Search over biaxial strain in its plane for the film height of Ge4Te3S (single layer)

At which biaxial strain in its plane does the film height of Ge4Te3S (single layer) reach 2.98 Å, within 0.01 Å? Calculations with PET-OMat-S in UPET 0.3.1 answer this. Values are available at 0, +0.8, +1.6 and +2.4 %. Other settings have no entries.

At 0 %, the first run gives 3.04 Å. The first result, from an end setting, was too high. Settings on one side are all that is left. We try +0.8 % next. The result is 3.01 Å. A linear estimate places the target at about +1.60 %. So the next run is at +1.6 %, which gives 2.98 Å. This matches the target of 2.98 Å within the tolerance. The search stops after three runs.